Goal: among 13 crystals of two elements, one with a band gap of 5.5 eV, within 0.2 eV. I run PBE+D4 in VASP on the candidates one after the other. All geometries come from an earlier relaxation with PBE.

The table below gives the mean atomic mass of each candidate, which I already had.

| candidate | mean atomic mass (u) |
|---|---|
| CdCu2 (P6_3/mmc) | 79.83 |
| CuSe (wurtzite) | 71.26 |
| KI (CsCl type) | 83.00 |
| SiO2 (P4_32_12) | 20.03 |
| Au3Bi (Pmmn) | 199.97 |
| CdS (wurtzite) | 72.23 |
| BeSe (zinc blende) | 43.99 |
| Ga2O3 (C2/m) | 37.49 |
| Si3N4 (P6_3/m) | 20.04 |
| La2O3 (P-3m1) | 65.16 |
| Al2O3 (C2/m) | 20.39 |
| AlAu (P2_1/m) | 111.98 |
| AlP (zinc blende) | 28.98 |

Earlier results for crystals of two elements show that those with a higher mean atomic mass mostly have a smaller band gap. I use this to choose the next candidate.

I started with KI and got 3.2 eV. To bring the value up I chose Al2O3, whose mean atomic mass of 20.39 u is lower. Its result is 4.5 eV. Too low. I moved to SiO2, whose mean atomic mass is lower (20.03 u), and got 5.4 eV. SiO2 meets the target with 5.4 eV, after three runs.